Strain along [001] under uniaxial stress as a control parameter for the band gap of LaGaO3 (Imma)

The question addressed here is the strain along [001] under uniaxial stress needed for the band gap of LaGaO3 (Imma) to reach 4.90 eV within 0.01 eV. It is answered by HSE06 calculations run in VASP 6.6.1. Before these calculations, all structures were relaxed with PBE. Calculations are available only at -1.5, -0.75, 0, +0.75 and +1.5 %.

At 0 %, the starting point, the value is 4.87 eV. This is too low, and a single run does not show which direction raises it, so a second run is made at +1.5 %. It gives 4.80 eV. A straight line through the last two runs reaches the target at about −0.64 %. The nearest available setting is −0.75 %, which gives 4.91 eV. The value falls within the tolerance, which ends the search after three runs.